# Searching among films that contain arsenic for a target ionisation energy

The task is to find, among 11 films that contain arsenic, a crystal with an ionisation energy of 5.51 eV, within 0.04 eV. Candidates are calculated one after another with PBEsol in VASP.

Earlier calculations give the band gap for each candidate, as shown below.

| candidate | crystal structure | film | band gap (eV) |
|---|---|---|---|
| In6Sb2AsP3(010) | Cm | 19.5 Å | 0.3 |
| B3SbAs2(11-20) | P3m1 | 7.0 Å | 0.3 |
| Ga2BiAs(11-20) | R3m | 8.5 Å | 0.5 |
| Ga4InSbAs4(11-20) | R3m | 4.1 Å | 1.4 |
| CaZn2SbAs(11-20) | P3m1 | 8.5 Å | 0.7 |
| AlGa4AsP4(100) | Imm2 | 3.9 Å | 1.7 |
| GaAlAs2(11-20) | P3m1 | 10.0 Å | 1.3 |
| Al2AsP(100) | Pmn2_1 | 9.8 Å | 1.6 |
| B2SbAs(11-20) | R3m | 3.5 Å | 1.0 |
| Al2GaAs3(100) | Imm2 | 4.0 Å | 1.7 |
| InAs(110) | zinc blende | 10.8 Å | 0.6 |

For films that contain arsenic, earlier results indicate that a larger band gap mostly goes with a higher ionisation energy, and the choice of candidates is guided by this. Starting with B3SbAs2(11-20), the ionisation energy is found to be 5.04 eV. The value is below the target, which points to a larger band gap. Accordingly, CaZn2SbAs(11-20) (band gap 0.7 eV) is calculated and gives 4.11 eV. The calculation for CaZn2SbAs(11-20) does not follow the rule of thumb, since it moved away from the target. The band gap alone is therefore not decisive, and the search continues. Since the value lies below the target, AlGa4AsP4(100) follows, with its larger band gap of 1.7 eV. It yields 5.51 eV. With this value the target of 5.51 eV is met within the tolerance, and this crystal is taken as the one sought.